**Finding the pressure that gives MoSi2 (I4/mmm) a chosen longitudinal speed of sound**

The task is to find the pressure at which MoSi2 (I4/mmm) has a longitudinal speed of sound of 9.08 km/s, within 0.03 km/s, using PBEsol in VASP 6.6.1. Calculations are available only at 0, 5, 10 and 15 GPa.

At 0 GPa, the first run gives 8.64 km/s. Too low at the end of the range: the first run leaves only one side to search. Running 5 GPa next gives 8.87 km/s. A straight line through the last two runs reaches the target at about 9.6 GPa. The nearest available setting, 10 GPa, gives 9.08 km/s. The result is within the tolerance, and no further run is needed.